Which uniaxial strain along z gives CdSe (wurtzite) a volume per atom of 27.36 Å³, within 0.03 Å³? We address this with PBEsol calculations in the unnamed plane-wave code. Calculations are available only at -3, -2.4, -1.2, -0.6 and 0 %.

The first run, at 0 %, gives 28.13 Å³. The current result is too high. It is known that stretching a crystal usually gives it more volume. This points to -0.6 %, which yields 27.96 Å³. The direction is correct and the distance is not yet sufficient. A run at -1.2 % returns 27.79 Å³. The previous step helped but did not reach the target. We extend to -2.4 %, which gives 27.46 Å³. We draw a straight line through the last two results. It reaches the target at about -2.76 %. At -3 %, the nearest option, we obtain 27.29 Å³. The search ends without a setting inside the tolerance. The target, 27.36 Å³, falls between the results of the neighbours -3 % and -2.4 %. Of these, -3 % is closer, at 27.29 Å³. A linear estimate places the target at about -2.75 %.

The runs described above are collected below in the order performed.

| strain (%) | volume per atom (Å³) |
|---|---|
| 0 | 28.13 |
| -0.6 | 27.96 |
| -1.2 | 27.79 |
| -2.4 | 27.46 |
| -3 | 27.29 |